Matching a set volume per atom within crystals of space group P-4m2

Among 10 crystals of space group P-4m2, a volume per atom of 34.575 Å³ (tolerance 0.600 Å³) is sought. Each candidate is calculated in turn with r2SCAN using VASP 6.6.1.

The mean atomic mass of each candidate is already known and is listed below.

```
candidate   mean atomic mass (u)
CuInS2                      60.6
Zr2NiPtGe2                  96.9
MgCdS2                      50.2
MgZn2PbTe4                 109.1
Cd2SeS                      84.0
Ga2AsN                      57.1
MgZnS2                      38.5
GaIn5Sb6                   114.5
In4Sb3As                   112.4
MgHgS2                      72.3
```

Earlier results for crystals of space group P-4m2 show that those with a higher mean atomic mass mostly have a larger volume per atom. This guides the choice. Run 1 is CuInS2. Its volume per atom is 21.210 Å³. The result falls short of the target. Next is a crystal with a higher mean atomic mass, GaIn5Sb6 (114.5 u), which gives 34.222 Å³. It matches the target of 34.575 Å³. Search complete after two runs.